This section concerns the pressure needed for the volume per atom of FeW (Cmmm) to reach 13.448 Å³, within a tolerance of 0.040 Å³. I ran PBE calculations in SIESTA 5.4.2 at successive settings. Calculations can be carried out only at the following settings: 0, 5, 10 and 15 GPa.

My first run used 0 GPa and gave a value of 13.977 Å³.
Given that pressure lowers the volume per atom, and that the value so far was too high, the appropriate next setting was 10 GPa. At this setting I found 13.462 Å³.
The result agrees with the target within the tolerance, and the search was complete after two runs.